The aim is to identify which of 15 crystals that contain mercury has a volume per atom of 27.40 Å³, within 0.70 Å³. The volume per atom is calculated for one candidate at a time with optB88-vdW in CP2K 2026.2. The table below lists the candidates together with their mean atomic mass, which is available beforehand.

| candidate | mean atomic mass (u) |
|---|---|
| HgF2 (fluorite) | 79.5 |
| HgPdSi2 (Cmcm) | 90.8 |
| ZnHgSn2O4 (P4mm) | 70.9 |
| ZnHgPb6Se8 (P2/m) | 133.8 |
| HgPbTe2 (R-3m) | 165.7 |
| ZnHgPb6S8 (P2/m) | 110.4 |
| HgSnS2 (P-6m2) | 95.9 |
| Zn5HgTeS5 (P3m1) | 67.9 |
| ZnCd2Hg3Te6 (P3m1) | 138.1 |
| HgPbSe2 (P-6m2) | 141.4 |
| HgS (P6_3mc) | 116.3 |
| Zn5Hg2Te6Se (Imm2) | 112.3 |
| HgTe (P3_221) | 164.1 |
| Zn3HgSeS3 (P3m1) | 71.5 |
| ZnHgPb6Te8 (P2/m) | 158.1 |

Earlier results for crystals that contain mercury show that those with a higher mean atomic mass mostly have a larger volume per atom. This is used to guide the choice of candidates. Starting with ZnHgSn2O4, a value of 18.02 Å³ was obtained. Being below the target, the result points to a higher mean atomic mass. For HgS (mean atomic mass 116.3 u), the calculation gave 27.34 Å³. The target of 27.40 Å³ is thereby met within the tolerance, and this crystal is identified as the one sought.